Among 13 crystals that contain sulfur, I look for one with a minimum direct gap of 2.07 eV, allowing 0.07 eV either way. Each candidate is calculated separately with WC in SIESTA 5.4.2. For the structures themselves I relied on a prior relaxation with PBE. As a guide, here is the known mean atomic mass of each candidate.

| candidate | structure | mean atomic mass (u) |
|---|---|---|
| Pb3SeS2 | Imm2 | 127 |
| Mg5Hg3Se4S4 | R3m | 73 |
| SnPS3 | P2_1/c | 49 |
| MgZn3S4 | P3m1 | 44 |
| Ge2SnTe2S | Cm | 92 |
| Zn2CdSeS2 | P3m1 | 64 |
| Ba2LaNbS6 | C2/m | 70 |
| Mg3HgSeS3 | P3m1 | 56 |
| In2SeS | Pmn2_1 | 85 |
| Al2SeS | Pmn2_1 | 41 |
| Na4SnS4 | P-42_1c | 38 |
| CdZnS2 | R3m | 60 |
| CaBe2CS | P3m1 | 20 |

For crystals that contain sulfur, earlier results suggest that the minimum direct gap is mostly smaller where the mean atomic mass is higher. I let this guide the search. My first calculation is for Al2SeS, and it gives 1.68 eV. Too low, so the next candidate should have a lower mean atomic mass. I pick CaBe2CS, with 20 u, which gives 2.11 eV. That matches the target of 2.07 eV, and I stop after two runs.